### Finding a wanted minimum direct gap among crystals of space group C2

The aim is to find, among 10 crystals of space group C2, a crystal whose minimum direct gap is 5.0 eV within 0.1 eV. We use r2SCAN in VASP 6.6.1 and calculate one candidate at a time. Earlier calculations give the mean nearest-neighbour distance for every candidate, as listed here.

| candidate | mean nearest-neighbour distance (Å) |
|---|---|
| Ga5As2P3 | 2.38 |
| Cd4Sb6ICl | 2.78 |
| Zn2Ge2AsP3 | 2.35 |
| Si3C2O10 | 1.48 |
| GeC3O8 | 1.40 |
| Li2TaNbO6 | 1.98 |
| HfSi3Ge2N8 | 1.77 |
| Ge3Sn3N8 | 1.89 |
| K2TaNbO6 | 2.10 |
| Na2TaNbO6 | 2.04 |

Among crystals of space group C2, a larger mean nearest-neighbour distance has in earlier results mostly gone with a smaller minimum direct gap, and we use this to pick the next candidate.

We start with HfSi3Ge2N8, which gives 2.6 eV. That falls short. A crystal with a smaller mean nearest-neighbour distance is next, namely GeC3O8 at 1.40 Å, giving 5.0 eV. This is the crystal we were after, which ends the search after two runs.